Which of 11 crystals that contain titanium has a bulk modulus of 227.87 GPa, to within 8.00 GPa? The bulk modulus is obtained candidate by candidate from PBEsol calculations in the unnamed code. Each candidate's volume per atom has been determined in earlier calculations. The values are as follows.

| candidate | structure | volume per atom (Å³) |
|---|---|---|
| TiTa2Nb2N5 | C2/m | 10.305 |
| TiV3Al2C2 | P3m1 | 12.109 |
| Ti5Ni3 | P4/mmm | 13.915 |
| TiNbB4 | P6/mmm | 8.723 |
| Hf3TiSe8 | P1 | 21.755 |
| HfTi2C3 | Immm | 10.714 |
| TiTa3Al2C2 | P3m1 | 13.963 |
| HfTi2CN2 | P3m1 | 10.264 |
| ZrTiO2 | P321 | 11.416 |
| TiTaCN | P3m1 | 10.196 |
| Ba2TiPbO6 | Amm2 | 14.395 |

The choice of candidates rests on a trend seen in earlier results for crystals that contain titanium, where a larger volume per atom mostly comes with a lower bulk modulus.

The initial calculation, for TiTa3Al2C2, yields 191.42 GPa. Since the result is too low, TiV3Al2C2 is chosen next for its smaller volume per atom (12.109 Å³). Its calculation yields 173.85 GPa. The calculation for TiV3Al2C2 contradicts the rule of thumb, moving the result away from the target. Other factors besides the volume per atom play a role, and the search continues. As the result falls short of the target, the next candidate has a smaller volume per atom. This is TiTaCN, at 10.196 Å³, which gives 304.81 GPa. By a linear estimate, the target corresponds to a volume per atom of about 11.320 Å³. ZrTiO2, whose volume per atom of 11.416 Å³ is nearest among the remaining candidates, yields 222.61 GPa. With its result inside the tolerance, this crystal is the one sought, and no further candidates are examined.